Which of 12 crystals that contain indium reaches a minimum direct gap of 4.3 eV, within 0.1 eV? To answer this, I computed the minimum direct gap of one candidate at a time with PBE0 in the unnamed plane-wave code. The structures used here had been relaxed with PBE in advance.

The candidates and their known mean atomic masses are shown in the table below.

| candidate | structure | mean atomic mass (u) |
|---|---|---|
| Ga2InAs2P | P3m1 | 72.5 |
| InAlN2 | R3m | 42.5 |
| In5AsP4 | Imm2 | 77.3 |
| GaInN2 | R-3m | 53.1 |
| In2Ag2IBr2Cl | P4mm | 95.9 |
| AlGaIn2N4 | Cm | 47.8 |
| Sc3InN4 | R-3m | 38.2 |
| ScAlIn2N4 | Cm | 44.7 |
| Sc3InN4 | Cmmm | 38.2 |
| AlInCdO4 | R3m | 45.5 |
| ScAl2InO6 | P2_1/c | 31.0 |
| Ga3InO6 | R3 | 42.0 |

I chose candidates using a trend seen in earlier results for crystals that contain indium: those with a higher mean atomic mass mostly have a smaller minimum direct gap.

I began with ScAlIn2N4 and found a minimum direct gap of 2.8 eV. With the result too low, I selected ScAl2InO6, which has a lower mean atomic mass of 31.0 u. It yielded 4.2 eV. This crystal is therefore the one I was looking for.